### Finding the strain along [100] under uniaxial stress that gives ReW2MoS8 (Imm2) a chosen volume per atom

Goal: a volume per atom of 17.15 Å³ for ReW2MoS8 (Imm2), within 0.02 Å³, by choosing the strain along [100] under uniaxial stress. Method: PBE+D3(BJ), run in VASP 6.6.1. Runs are available only at -3.6, -2.4, -1.2 and 0 %.

The search starts at 0 %, which gives 17.28 Å³. At this point the value is too high. A known fact helps here: stretching a crystal usually gives it more volume. It points the search toward −2.4 %. The value for −2.4 % is 17.04 Å³. A straight line through the last two runs reaches the target at about −1.3 %. The nearest available setting is −1.2 %. It gives 17.16 Å³. This falls within the tolerance. No further runs are needed.

All runs so far are collected below in the order in which they were carried out.

| strain (%) | volume per atom (Å³) |
|---|---|
| 0 | 17.28 |
| −2.4 | 17.04 |
| −1.2 | 17.16 |